Calculations with PBEsol in VASP were used to find at which biaxial strain in the (0001) plane the volume per atom of Hf3Ge3N8 (P-6) came to 14.887 Å³, within 0.040 Å³. At no setting other than -2, -1, 0, +1 and +2 % was a run possible.

At 0 %, the starting point, the result was 14.499 Å³.
The value so far was too low. Since stretching a crystal usually gives it more volume, the next run used +1 %, which gave 14.697 Å³.
The straight line through the two most recent results crossed the target near +2.0 %. At +2 %, the nearest available setting, the result was 14.902 Å³.
This lay within the tolerance, and no further settings were tried.

All runs were recorded in the table below, in the order in which they were carried out.

<table>
<tr><th>strain (%)</th><th>volume per atom (Å³)</th></tr>
<tr><td>0</td><td>14.499</td></tr>
<tr><td>1</td><td>14.697</td></tr>
<tr><td>2</td><td>14.902</td></tr>
</table>